Matching a target effective hole mass within crystals of space group P3m1

We search 8 crystals of space group P3m1 for an effective hole mass of 0.26 mₑ within 0.01 mₑ, computing one candidate at a time with rSCAN in GPAW 26.7.0. For each candidate we already know the minimum direct gap from previous calculations, as the table shows.

```
candidate	minimum direct gap (eV)
MgZn2S3	2.902
ZnCdTe2	1.214
Al3AsP2	2.895
MgZn2Se3	2.095
Al6SbAs2P3	0.872
MgZn2Te3	1.860
AlGa3P4	1.886
Ga2CS	1.620
```

The choice follows a trend from earlier results for crystals of space group P3m1. Where the minimum direct gap is larger, the effective hole mass is mostly larger as well.

The first candidate is Al3AsP2, and its effective hole mass comes out as 0.33 mₑ.

The result lies above the target. You move to a smaller minimum direct gap and pick MgZn2Se3 (2.095 eV), which yields 0.35 mₑ.

The result for MgZn2Se3 moves away from the target, against the rule of thumb, so the minimum direct gap is not all that counts. The search continues. To bring the value down, you take ZnCdTe2, with a smaller minimum direct gap (1.214 eV), and obtain 0.26 mₑ.

That matches the target of 0.26 mₑ, and the search ends after three runs.